Minimum optical phonon frequency of BaSi2 (CdI2 type) as a function of strain along [0001] under uniaxial stress, and where it meets the target

At what strain along [0001] under uniaxial stress does the minimum optical phonon frequency of BaSi2 (CdI2 type) come to 144.10 cm⁻¹, within 0.50 cm⁻¹? The runs below, done with PBEsol in SIESTA, answer this. Keep in mind that we can run it at -2.4, -1.2, 0, +1.2 and +2.4 %, and at no other setting.

The first setting tried was +1.2 %, and it gave 141.81 cm⁻¹. This is below the target, but a single run doesn't show which way to move. A second run at 0 % gave 143.98 cm⁻¹. This result is close enough to 144.10 cm⁻¹, so no further runs are needed. The search took two runs in total.